**Matching a set formation energy: survey of crystals that contain hafnium**

Which of 12 crystals that contain hafnium has a formation energy of -2.94 eV/atom, within 0.10 eV/atom? Candidates are calculated one by one, using PBE in Quantum ESPRESSO. Each candidate's mean atomic mass is known in advance, as shown here.

| candidate | structure | mean atomic mass (u) |
|---|---|---|
| RbHf2AlO6 | P4/mmm | 56.54 |
| Sr2HfTiO6 | Fm-3m | 49.76 |
| HfSiO4 | Pmma | 45.10 |
| HfWO4 | P2/c | 71.05 |
| HfSi2GeO8 | Pm | 36.27 |
| Hf2Si3PbN8 | Pm | 54.32 |
| MgHf2B6 | R-3m | 49.57 |
| ZrHfTi3W3Si8 | Pmm2 | 74.34 |
| Hf3Ru2N5 | Immm | 80.76 |
| Hf2CdAg | P4mm | 144.31 |
| Zr4Hf3N7 | Immm | 71.32 |
| CaHfTiPbO6 | P-42c | 56.96 |

In crystals that contain hafnium, earlier calculations show the formation energy tending to be higher when the mean atomic mass is higher. Candidates are chosen with this in mind. Starting with Hf2CdAg, the formation energy comes out at -0.12 eV/atom. Since the value is too high, the search moves to a lower mean atomic mass and takes ZrHfTi3W3Si8 (74.34 u), which yields -0.31 eV/atom. Being too high, this points towards a lower mean atomic mass. The candidate HfSiO4, with a mean atomic mass of 45.10 u, gives -2.98 eV/atom. That identifies the crystal sought. The search is complete after three runs.